The runs below search 15 crystals that contain selenium for one with a maximum zone-centre phonon frequency without LO shift of 231 cm⁻¹, within 9 cm⁻¹. Candidates are taken in turn, and each is calculated with PET-MAD-S 1.6+D3(BJ) in UPET.

Values of the mean nearest-neighbour distance for all candidates, taken from earlier calculations, appear in the following table.

| candidate | structure | mean nearest-neighbour distance (Å) |
|---|---|---|
| Sb4Te4SeS | Cm | 2.88 |
| AlBiTeSe2 | R3m | 2.76 |
| In8Te2Se5S | P3m1 | 2.68 |
| Hf3Se2S4 | C2/m | 2.56 |
| Cd3Hg2SeS4 | I-4m2 | 2.55 |
| BiSbSe3 | R3m | 2.85 |
| WSeS | P6_3mc | 2.45 |
| Cu2WSe2S2 | Fmm2 | 2.29 |
| ZnPb3SeS3 | Pm | 2.55 |
| Sb4TeSe5 | Cm | 2.84 |
| Zn2TeSe | P-4m2 | 2.51 |
| MgCd4Te3Se2 | R3m | 2.69 |
| Sb4Se3S3 | Pm | 2.58 |
| Zn4TeSeS2 | Cm | 2.38 |
| BiPTe2Se | R3m | 2.86 |

Earlier results for crystals that contain selenium show that those with a larger mean nearest-neighbour distance mostly have a lower maximum zone-centre phonon frequency without LO shift, and this guided the choice of candidates.

The first candidate is AlBiTeSe2, which gives 306 cm⁻¹.

Being above the target, this calls for a larger mean nearest-neighbour distance. The next candidate is therefore Sb4Te4SeS, whose mean nearest-neighbour distance of 2.88 Å leads to 229 cm⁻¹.

This crystal is therefore the one the search was looking for, found after two runs.